## Search over pressure for a target lattice parameter c in MgZnCd2Te4 (Pm)

Calculations with r2SCAN in VASP 6.6.1 serve to locate the pressure at which MgZnCd2Te4 (Pm) reaches a lattice parameter c of 7.6016 Å, within 0.0100 Å. The available settings were limited to 0, 1.5, 3, 4.5 and 6 GPa.

At 0 GPa, the first run yields 7.8809 Å. It is known that pressure usually shortens the lattice parameters. With the current value too high, this points to 1.5 GPa, and the result there is 7.7943 Å. From a linear estimate through the last two runs, the target lies near 4.8 GPa, so the next run is at 4.5 GPa, the closest setting available. It gives 7.6594 Å. Drawing a straight line through the last two results puts the target at about 5.8 GPa. Of the available settings, 6 GPa is nearest, and it gives 7.6046 Å. This is within the tolerance, and the search ends after four runs.